**A step-by-step screen of crystals that contain lithium for a wanted band gap**

Suppose we need a crystal with a band gap of 0.40 eV, within 0.09 eV, and we have 10 crystals that contain lithium to choose from. The band gap is calculated with PBEsol in CP2K, one candidate at a time.

The formation energy of each candidate is already known from earlier calculations, and the table below lists it.

| candidate | formation energy (eV/atom) |
|---|---|
| Li2TaNbSe6 (R3) | −0.735 |
| LiCdPdSn (F-43m) | −0.391 |
| Li2TaNbS6 (R3) | −1.016 |
| LiTaGeO5 (C2/c) | −2.374 |
| LiSbSe2 (I4_1/amd) | −0.627 |
| LiMgPdSn (F-43m) | −0.573 |
| LiCdAuSn (F-43m) | −0.252 |
| Li3NbO8 (I-42m) | −1.433 |
| Li2FeO4 (Cmcm) | −1.469 |
| LiCuHgPbTe4 (I-4) | −0.326 |

For crystals that contain lithium, earlier results suggest that a higher formation energy usually goes together with a smaller band gap. This gives us a useful hint about which candidate to try next. Our first choice is LiCdPdSn. Its band gap turns out to be 0.00 eV. Since the result is too low, the next candidate should have a lower formation energy. LiSbSe2, at −0.627 eV/atom, gives 0.00 eV. That falls short of the target, so we move to a lower formation energy and calculate Li2TaNbSe6 (−0.735 eV/atom). The result is 0.44 eV. That is close enough to 0.40 eV, which makes this crystal the one we wanted. We needed three runs to find it.